The question addressed here is what pressure gives CsLuMn2O6 (P-6m2) a density of states near the Fermi level of 0.156 states/eV per atom, to within 0.008 states/eV per atom. Each step is a calculation with PBE, carried out in GPAW. The available settings are limited to 0, 1.5, 3 and 6 GPa.

The first run, at 0 GPa, gives 0.128 states/eV per atom. An undershoot at the very first run, which used the outermost setting, leaves a single direction open. Moving one step in that direction, to 3 GPa, gives 0.190 states/eV per atom.

On a straight-line estimate the target falls at about 1.4 GPa, so the next run is at the nearest setting, 1.5 GPa. It gives 0.157 states/eV per atom. As this is close enough to the target of 0.156 states/eV per atom, no further runs were needed.